Search over 13 crystals of space group Pm for a transverse speed of sound of 3.748 km/s, within 0.100 km/s. One PET-OMAD-S calculation per candidate, run in UPET 0.3.1. From earlier calculations, the volume per atom of each candidate is known:

```
candidate       volume per atom (Å³)
Ti2PtMoSi4                    14.337
In3Ag3SnSb                    22.782
TaNbTe5                       34.509
HfTi2NbSi8                    14.573
Si3GeSn2N8                    12.627
HfTi2TaSi8                    14.556
HfNb3Si4                      15.508
Ga2In2AsN3                    15.864
ZrSi7C8                       11.050
Al3GaSbAs2P                   23.588
AlCu2Ag                       13.628
Mg3Cd5Hg2Se8S2                26.932
TiPt3Si4                      14.978
```

In earlier results for crystals of space group Pm, volume per atom and transverse speed of sound mostly move in opposite directions: a larger volume per atom goes with a lower transverse speed of sound. The next candidate is chosen on that basis. Al3GaSbAs2P is calculated first and gives 2.914 km/s. Too low. Ga2In2AsN3, whose volume per atom is 15.864 Å³, is smaller in volume per atom and gives 2.545 km/s. Ga2In2AsN3 went the wrong way despite its volume per atom, so the volume per atom alone does not decide. Continuing. To bring the value up, ZrSi7C8 is chosen for its smaller volume per atom (11.050 Å³). Result: 5.709 km/s. A linear estimate puts the target at a volume per atom of about 14.034 Å³. Ti2PtMoSi4 comes nearest with 14.337 Å³ and yields 2.767 km/s. A straight line through the last two results puts the target at a volume per atom of about 13.241 Å³. Nearest remaining: AlCu2Ag (13.628 Å³), which gives 1.995 km/s. The rule of thumb fails for AlCu2Ag: its result moved away from the target. So volume per atom is not the only factor. The search goes on. To bring the value up, Si3GeSn2N8 is chosen for its smaller volume per atom (12.627 Å³). Result: 3.747 km/s. This crystal is the one that was looked for, and the search ends.